### Looking through crystals of space group P-43m that contain oxygen for a target value of effective electron mass

Using Quantum ESPRESSO with PBEsol, candidates among 8 crystals of space group P-43m that contain oxygen are calculated one by one until one has an effective electron mass of 0.27 mₑ, within 0.04 mₑ.

From previous calculations, the band gap of each candidate is listed below.

| candidate | band gap (eV) |
|---|---|
| Zr3HfO8 | 4.101 |
| Zr3GeO8 | 4.053 |
| Mg3CdO4 | 2.021 |
| Na7LiO4 | 2.146 |
| Li4SO | 2.639 |
| MgZn3O4 | 1.278 |
| CaZn3O4 | 1.471 |
| Na5Li3O4 | 2.671 |

Among crystals of space group P-43m that contain oxygen, a larger band gap mostly goes with a larger effective electron mass, according to earlier results. The choice follows this.

The first calculation, for Na5Li3O4, gives 0.40 mₑ. To bring the value down, Li4SO is chosen (band gap 2.639 eV, smaller). Result: 0.43 mₑ. Contrary to the guide, Li4SO gives a result further from the target. The search goes on with the band gap as a rough pointer only. Since the value is too high, a crystal with a smaller band gap is chosen next. This is Na7LiO4, with 2.146 eV, and it gives 0.34 mₑ. A straight line through the last two results puts the target at a band gap of about 1.763 eV. Nearest among those left is Mg3CdO4 (2.021 eV), which gives 0.28 mₑ. It meets the target of 0.27 mₑ. This is the crystal sought.